At which strain along [100] under uniaxial stress does the mean nearest-neighbour distance of Zr2TaN3 (I4/mmm) reach 2.2290 Å, within 0.0006 Å? This is answered here by calculations with PET-MAD-S 1.6 in UPET. Keep in mind that runs exist only for 0, +1.5, +3 and +4.5 %, so the answer must be one of these settings.

Run one is made at 0 %. It gives 2.2326 Å.

The search began at one boundary of the settings, where the value proved too high. Moving to the only side left, it tries +3 % and finds 2.2252 Å.

Drawing a straight line through the last two points gives about +1.5 % for the target. The nearest setting we can use is +1.5 %. It gives 2.2292 Å.

Since this lies within the tolerance, the search is finished.